Among crystals that contain oxygen, a crystal with the right band gap

This search aims to find which of 10 crystals that contain oxygen reaches a band gap of 5.722 eV, to within 0.100 eV. The calculations use optB88-vdW in VASP 6.6.1, one crystal after another. Earlier calculations already provide the formation energy of each candidate, listed in the table below.

<table>
<tr><th>candidate</th><th>structure</th><th>formation energy (eV/atom)</th></tr>
<tr><td>SrZnO2</td><td>Cmcm</td><td>-2.38</td></tr>
<tr><td>Ge3SnO8</td><td>Immm</td><td>-1.83</td></tr>
<tr><td>Zr2SO</td><td>P-6m2</td><td>-2.15</td></tr>
<tr><td>GaPb2SbO6</td><td>P4/mmm</td><td>-1.59</td></tr>
<tr><td>YAlO3</td><td>Pnma</td><td>-3.72</td></tr>
<tr><td>BaSrZn2O4</td><td>Amm2</td><td>-2.35</td></tr>
<tr><td>LuTa2InO8</td><td>P2</td><td>-3.09</td></tr>
<tr><td>Ba2LuSbO6</td><td>Fm-3m</td><td>-3.01</td></tr>
<tr><td>BaZnO2</td><td>Cmcm</td><td>-2.33</td></tr>
<tr><td>Hf2SO</td><td>P-6m2</td><td>-2.00</td></tr>
</table>

For crystals that contain oxygen, previous calculations show that those with a higher formation energy usually have a smaller band gap, and the search makes use of this trend.

The calculation begins with BaZnO2 and returns 2.243 eV. The result falls short, which calls for a crystal with a lower formation energy. The choice falls on YAlO3, at -3.72 eV/atom, and the calculation gives 5.686 eV. With that, the target of 5.722 eV is met within the tolerance, and the search has found its crystal after two runs.